Searching crystals of space group P-42m for a given formation energy

The target is a formation energy of -1.1669 eV/atom, with a tolerance of 0.0400 eV/atom, among 8 crystals of space group P-42m. Each candidate is calculated separately with PET-OMAD-S+D3(BJ) in UPET. Earlier calculations give the mean nearest-neighbour distance for every candidate, listed below.

| candidate | mean nearest-neighbour distance (Å) |
|---|---|
| ScAl2InN4 | 1.96 |
| AlGaB2P4 | 2.09 |
| In4SbAs2P | 2.59 |
| YScAl2N4 | 1.98 |
| Al4SbAs2P | 2.43 |
| Ga4SbAs2P | 2.41 |
| GaInB2N4 | 1.73 |
| Al2GaInN4 | 1.93 |

In earlier results for crystals of space group P-42m, the mean nearest-neighbour distance and the formation energy mostly rise together. A larger mean nearest-neighbour distance therefore points to a higher formation energy, and that guides the choice.

1. I started with In4SbAs2P and got a formation energy of -0.0770 eV/atom.
2. That is too high, so the next pick has a smaller mean nearest-neighbour distance: ScAl2InN4, with 1.96 Å. It gives -1.1683 eV/atom.

This is close enough to -1.1669 eV/atom, and the search ends here after two runs.